At which pressure does the lattice parameter c of MgGa2SiO6 (P-6m2) come to 11.7858 Å, within 0.0100 Å? We answer this with PET-MAD-S 1.6 calculations in UPET. We can only run the calculation at 0, 1.5, 3 and 4.5 GPa.

Our first run is at 4.5 GPa and gives 11.5314 Å. With the value too low at this point, the physics helps: pressure usually shortens the lattice parameters. Following that, the next setting is 1.5 GPa, which gave 11.6850 Å. From a straight line through the two latest points, the target should lie near -0.5 GPa. At 0 GPa, the nearest available setting, we get 11.7824 Å. That falls within the tolerance, which finishes the search after three runs.